# Adjusting the biaxial strain in the (100) plane to reach a set mean nearest-neighbour distance in ZnAl4Pd (I422)

The aim was to find the biaxial strain in the (100) plane for which ZnAl4Pd (I422) has a mean nearest-neighbour distance of 2.6018 Å, to a tolerance of 0.0020 Å. Calculations were carried out with PBE in GPAW 26.7.0. Runs are available at -1.2, 0, +1.2 and +2.4 % and at no other settings.

We began at 0 %, which yielded 2.6219 Å. The value obtained so far was too high. Since stretching a crystal usually moves its atoms apart, the next run used -1.2 %, which gave 2.6019 Å. The result is within the tolerance, and no further runs were needed. In total the search took two runs.